The task is to find, among 9 crystals that contain niobium, one with an effective hole mass of 2.0 mₑ, give or take 0.1 mₑ. Candidates are calculated one by one with PBEsol in VASP 6.6.1.

Earlier calculations already give the band gap of each candidate, as the table below shows.

```
candidate,band gap (eV)
NbVO5 (Cc),2.0
LiLaNb2O7 (I-4m2),1.6
TaNb2SbO10 (P4mm),1.0
NaLiTaNbSe6 (R3),0.4
MgNb2O6 (P4_2/mnm),2.2
TaNb5N10 (Cm),0.8
ScNbS4 (I-4),1.7
NaNbO3 (P4mm),1.7
Ta3NbN4O4 (Cm),2.0
```

The choice is guided by what earlier results show for crystals that contain niobium: those with a larger band gap mostly also have a larger effective hole mass.

1. The search opens with NaLiTaNbSe6, and the result is 0.4 mₑ.
2. Since the value is below the target, a crystal with a larger band gap comes next. ScNbS4, whose band gap is 1.7 eV, yields 2.0 mₑ.

With that result, the search has found its crystal, after two runs.